The question is which of the 13 crystals that contain nickel reaches a minimum optical phonon frequency of 114 cm⁻¹ within 4 cm⁻¹. Each candidate gets its own calculation with MACE-MPA-0 in MACE. The table below gives the bulk modulus of each candidate, taken from earlier calculations.

| candidate | structure | bulk modulus (GPa) |
|---|---|---|
| Ni3Sn3Bi | Cm | 91.0 |
| ZnCr2Ni3 | P4/mmm | 165.9 |
| Ni2RuSi6 | P-3m1 | 156.2 |
| MnFeNi5Pt | Pmmm | 201.7 |
| Ti4Ni3PtSi4 | Pm | 167.6 |
| Ni4Te3Se | P-6m2 | 99.2 |
| In3Ni4Ag3 | P2/m | 86.9 |
| MnNi4Pd2Pt | Pmmm | 183.4 |
| FeNi6Sn | P4/mmm | 187.3 |
| AlNiCu2 | R-3m | 131.1 |
| NiPd | P4/mmm | 175.1 |
| Al2NiCu | Heusler | 148.4 |
| CoNi2Cu | R3m | 187.9 |

Earlier results on crystals that contain nickel give a trend. Where the bulk modulus is higher, the minimum optical phonon frequency is mostly higher. The choice of candidate follows it.

1. The search starts with CoNi2Cu. The result is 92 cm⁻¹.
2. The result is below the target, so a crystal with a higher bulk modulus comes next. This is MnFeNi5Pt, with 201.7 GPa. Its result is 115 cm⁻¹.

This crystal matches the target. The search ends after two runs.